# The maximum zone-centre phonon frequency without LO shift of crystals of space group I-4m2 and a search for a set value

Goal: a maximum zone-centre phonon frequency without LO shift of 408.7 cm⁻¹, within 7.0 cm⁻¹, among 10 crystals of space group I-4m2. Candidates are calculated singly with PET-OMat-S+D3(BJ) in UPET 0.3.1. Before the search, the volume per atom of each candidate is known from previous calculations, as listed below.

```
candidate   volume per atom (Å³)
ZnHg2S3                    23.58
Al2InAs2P                  23.56
Al2InAs2N                  19.03
LaAlTe3                    36.25
Hg5TeSe4                   30.63
Al2InSbAs2                 26.68
Al2BAsP2                   17.80
LaAlSe3                    29.17
Al5As2P3                   21.22
LaAlS3                     25.46
```

For crystals of space group I-4m2, earlier results link volume per atom and maximum zone-centre phonon frequency without LO shift: where the volume per atom is larger, the maximum zone-centre phonon frequency without LO shift is mostly lower. This trend guides the choice. The calculation for Al5As2P3, the first candidate, gives 464.1 cm⁻¹. The result is too high. With a larger volume per atom of 23.58 Å³, ZnHg2S3 is next and gives 286.1 cm⁻¹. The linear estimate from the last two results places the target near a volume per atom of 21.95 Å³. The closest candidate left is Al2InAs2P (23.56 Å³), which yields 404.4 cm⁻¹. This is the crystal sought. It was found after three runs.